Runs with LDA in SIESTA 5.4.2 determine the biaxial strain in the (001) plane at which VGa (Cmcm) has a mean nearest-neighbour distance of 2.501 Å, within 0.002 Å. Only the settings -1.5, -0.75, 0, +0.75 and +1.5 % are available for this search.

At 0 %, the first calculation gives 2.487 Å. The current value is too low. It is known that stretching a crystal usually moves its atoms apart. This points the search to +1.5 %, and the run there gives 2.507 Å. The last two runs, joined by a straight line, point to about +1.05 %. The search takes +0.75 %, the nearest available, and obtains 2.500 Å. This meets the target of 2.501 Å within the tolerance, so no further run follows.